Our question is at what strain along [010] under uniaxial stress the uniaxial stress of TiSi2 (Fddd) reaches -2.341 GPa, allowing a tolerance of 0.500 GPa. To answer it, we run calculations with r2SCAN in the unnamed code. Only -1.5, -0.75, +0.75 and +1.5 % are available as settings for the runs, and any answer must be chosen from among them.

Our first calculation, at -1.5 %, yields -5.259 GPa. With a value that is too low, we can use what physics tells us to pick the next setting. In this case more stretching needs more tensile stress, which points toward -0.75 %, and that setting gives -2.574 GPa. The result lies within the tolerance, which means the search is finished. Reaching -2.341 GPa took two runs.